## Screening crystals that contain aluminium for a target mean nearest-neighbour distance

We search 14 crystals that contain aluminium for a mean nearest-neighbour distance of 1.88 Å, within 0.03 Å. One candidate is calculated at a time, with PBE in VASP 6.6.1.

Known mean atomic mass of each candidate:

| candidate | mean atomic mass (u) |
|---|---|
| Cs2AlCuBr6 (Fm-3m) | 83.58 |
| Al2In5N7 (R-3m) | 51.87 |
| AlCo2Ni (I4/mmm) | 50.89 |
| Al3Ga2Sb2As3 (R3m) | 68.87 |
| Al4BiAs3O12 (R3m) | 36.68 |
| AlIn4As4P (Cm) | 81.69 |
| Al3GaBi4 (P-43m) | 123.32 |
| Al2Ga3As3N2 (R3m) | 51.59 |
| NbAl2Ni (I4/mmm) | 51.39 |
| AlAg (P4/mmm) | 67.43 |
| AlInNi2 (P4/mmm) | 64.80 |
| AlPb2 (I4/mmm) | 147.13 |
| AlGaInAsP2 (Pmm2) | 58.07 |
| AlGaCu2Se4 (I-4) | 67.46 |

For crystals that contain aluminium, earlier results link the two properties. Those with a higher mean atomic mass mostly have a larger mean nearest-neighbour distance. The next candidate is chosen on this basis. Candidate 1 is Al2Ga3As3N2, with a result of 2.19 Å. Too high. We pick a candidate with a lower mean atomic mass, Al4BiAs3O12 (36.68 u). The result is 1.86 Å. This crystal is the match. The search took two runs.